To find the strain along [11-20] under uniaxial stress giving GeSn4Se5S5 (P3m1) a volume per atom of 23.07 Å³ (tolerance 0.01 Å³), a series of PBE+D3(BJ) calculations was carried out in VASP. Results can only be obtained for -3, -2, -1 and 0 %.

The initial calculation, at 0 %, returns 23.31 Å³. At this stage the result is too high. It is known that stretching a crystal usually gives it more volume, so the search moved to -2 %, which gave 23.17 Å³. A linear estimate from the last two runs puts the target at roughly -3.4 %. The closest setting available is -3 %, and it gives 23.07 Å³. This lies within the tolerance, so the search ends here.

The table below gives every run, in chronological order.

```
strain (%),volume per atom (Å³)
0,23.31
-2,23.17
-3,23.07
```